At which share of Hg replaced by Mg does the Debye temperature of CdHg3Te3S (Pmm2) come to 176.03 K, within 3.00 K? Calculations with MACE-MPA-0 in MACE are used to answer this. Only the settings 0, 33.3, 66.7 and 100 % were available for the runs.

A first run is made at 100 % and gives 201.96 K. Starting at the edge of the range produced a result that was too high. The search therefore continues on the one remaining side with 66.7 %, for which the calculation gives 175.95 K. That result lies close enough to 176.03 K, so no further run is needed.